A crystal with a set elastic constant C12 among crystals that contain germanium

The task is to find a crystal with an elastic constant C12 of 54.8 GPa, within 1.0 GPa, among 16 crystals that contain germanium. Calculations run one by one with rev-vdW-DF2 in CP2K 2026.2. For each candidate, the formation energy is already known from earlier calculations. The values are:

```
candidate           formation energy (eV/atom)
Si3Ge5Pb2 (I-4m2)                       0.2006
GeSb2Se4 (R3m)                         -0.2489
Ge3C (R3m)                              0.5744
GeSn (zinc blende)                      0.0428
Ge4Se3S (R3m)                          -0.3458
HfTaGe2 (P4/mmm)                       -0.2371
Ge2TeS (P4/mmm)                        -0.1726
GeSnTeSe (R3m)                         -0.3258
Sc3GaGe (Pm-3m)                        -0.1556
ScGe2SbTe5 (R3m)                       -0.4222
Ge4SeS3 (R3m)                          -0.4039
ScGeBiTe4 (R3m)                        -0.5590
Ge2SeS (R-3m)                          -0.3503
GeSnS2 (R3m)                           -0.4644
GeC3 (P-4m2)                            0.8724
GeSn (wurtzite)                         0.0601
```

Earlier results for crystals that contain germanium show a trend. Those with a higher formation energy mostly have a higher elastic constant C12. This guides the choice of the next candidate. Candidate 1 is GeSn (zinc blende). The calculated elastic constant C12 is 29.6 GPa. Too low. So the next pick has a higher formation energy. Si3Ge5Pb2, with 0.2006 eV/atom, gives 25.8 GPa. The result for Si3Ge5Pb2 moved away from the target, against the rule of thumb. The formation energy is not all that counts. The search goes on. As the result falls short of the target, we turn to a crystal with a higher formation energy, namely Ge3C (0.5744 eV/atom), which yields 54.5 GPa. The target was 54.8 GPa. This crystal meets it. No further candidates are needed.